The question is which of 9 crystals of four elements has a density of states at the Fermi level of 0.51 states/eV per atom, within 0.02 states/eV per atom. I calculated the density of states at the Fermi level for one candidate at a time, with revPBE in SIESTA. I took structures that had already been relaxed with PBEsol. The candidates and their known mean atomic mass:

| candidate | structure | mean atomic mass (u) |
|---|---|---|
| Ti2NiSe2S2 | C2/m | 53.8 |
| Co3W3SiGe2 | P-6 | 100.2 |
| Ti3Co3SiGe2 | P-6 | 54.9 |
| Ti2FeSe2S2 | C2/m | 53.4 |
| Ta3Co3SiGe2 | P-6 | 99.2 |
| Hf3Co3SiGe2 | P-6 | 98.4 |
| MgTi2Se2S2 | C2/m | 48.9 |
| Ti2MnSe2S2 | C2/m | 53.2 |
| Zr3Co3SiGe2 | P-6 | 69.3 |

The choice was guided by earlier results for crystals of four elements. In those, a higher mean atomic mass mostly came with a higher density of states at the Fermi level.

Co3W3SiGe2 came first. Its density of states at the Fermi level is 0.98 states/eV per atom.

Too high, so I picked Ti2MnSe2S2, whose mean atomic mass is lower at 53.2 u. Its result is 0.43 states/eV per atom.

A straight line through the last two results puts the target at a mean atomic mass of about 60.0 u. Ti3Co3SiGe2 comes nearest among those left, at 54.9 u. It gives 0.83 states/eV per atom.

The result is above the target. I moved to a crystal with a lower mean atomic mass, Ti2FeSe2S2 with 53.4 u. It comes out at 0.52 states/eV per atom.

This is the one. The search among the crystals stops here.